**Finding the biaxial strain in the (100) plane that gives Ga2AsP (P-4m2) the wanted density**

I searched for the biaxial strain in the (100) plane that gave Ga2AsP (P-4m2) a density of 4.47 g/cm³ within 0.01 g/cm³, calculating each setting with PW91 in SIESTA. The calculations could only be run at -0.5, 0, +0.5 and +1 %.

At 0 %, the first result was 4.49 g/cm³. With the result too high, I used the fact that stretching a crystal usually lowers its density to pick the side of the next step. +0.5 % gave 4.46 g/cm³. Since that was close enough to 4.47 g/cm³, no further runs were needed.